For Ga3InN4 (P-4m2), the biaxial strain in the (001) plane is sought at which the density comes to 6.18 g/cm³, with a tolerance of 0.01 g/cm³. The runs are SevenNet-l3i5 calculations performed in SevenNet. The available runs are restricted to -1.2, 0, +1.2 and +2.4 %, and no intermediate settings can be computed.

At +1.2 %, the first calculation yields 6.12 g/cm³.

The current value is too low. It is known that stretching a crystal usually lowers its density. The search therefore moves to 0 %, which yields 6.17 g/cm³.

The target, 6.18 g/cm³, is thus reached within the tolerance after two runs.